## Adjusting the mean nearest-neighbour distance of Ge2Sb2Te5 (P-3m1) by biaxial strain in the (0001) plane

The question for Ge2Sb2Te5 (P-3m1) is at which biaxial strain in the (0001) plane its mean nearest-neighbour distance reaches 2.991 Å, within 0.002 Å. We answer it with rev-vdW-DF2 calculations in VASP 6.6.1. It is worth keeping in mind that the runs are limited to a fixed set of settings, namely -1.6, -0.8, 0, +0.8 and +1.6 %.

Our first run is at +0.8 %. It gives 3.011 Å.

Our current result is too high. We know from physics that stretching a crystal usually moves its atoms apart. This points to 0 % as the next setting, and the calculation gives 3.002 Å.

A straight line through the last two runs reaches the target at about -0.98 %. The nearest setting available is -0.8 %, which gives 2.992 Å.

The result therefore meets the target of 2.991 Å within the tolerance, and we end the search.

All of the runs discussed so far are collected in the following table in the order they were carried out.

```
strain (%)	mean nearest-neighbour distance (Å)
0.8	3.011
0	3.002
-0.8	2.992
```